This search covers 13 crystals that contain aluminium. The goal is a minimum optical phonon frequency of 39.8 cm⁻¹, within 4.0 cm⁻¹. Candidates are calculated one at a time with PET-OMat-S in UPET 0.3.1.

For each candidate, the bulk modulus is already known from previous calculations. The table collects them.

<table>
<tr><th>candidate</th><th>structure</th><th>bulk modulus (GPa)</th></tr>
<tr><td>VAlSiC</td><td>R3m</td><td>151.7</td></tr>
<tr><td>Al4NiRhRu2</td><td>R-3m</td><td>186.5</td></tr>
<tr><td>Al5Sb4As</td><td>R3m</td><td>51.2</td></tr>
<tr><td>Al2GaNi2Pt</td><td>Cmmm</td><td>162.0</td></tr>
<tr><td>Al6AsP2N3</td><td>P31m</td><td>106.0</td></tr>
<tr><td>Hf2AlCu</td><td>P4/mmm</td><td>115.6</td></tr>
<tr><td>TiTaAl9Mo</td><td>Fmm2</td><td>125.1</td></tr>
<tr><td>Al7Pd3</td><td>Im-3m</td><td>109.0</td></tr>
<tr><td>NbCrAlC</td><td>P-6m2</td><td>155.4</td></tr>
<tr><td>Al8Ni2PtRu</td><td>C2</td><td>88.9</td></tr>
<tr><td>AlGa4P3N2</td><td>R3m</td><td>96.0</td></tr>
<tr><td>AlGa4SbAs4</td><td>Imm2</td><td>57.5</td></tr>
<tr><td>AlAgTe2</td><td>P-4m2</td><td>42.7</td></tr>
</table>

The choice is guided by earlier results for crystals that contain aluminium. In those, the bulk modulus and the minimum optical phonon frequency mostly increase together. A higher bulk modulus therefore points to a higher minimum optical phonon frequency. The first candidate is Al7Pd3. Its minimum optical phonon frequency comes out as 60.5 cm⁻¹. The last result is too high. We therefore try Al8Ni2PtRu, whose bulk modulus of 88.9 GPa is lower. This gives 86.4 cm⁻¹. Against the rule of thumb, Al8Ni2PtRu moved the result away from the target. So the bulk modulus does not explain everything. The search continues. We are above the target. Next is AlAgTe2, with a lower bulk modulus of 42.7 GPa. Its result is 41.9 cm⁻¹. This crystal meets the tolerance. The search ends after three runs.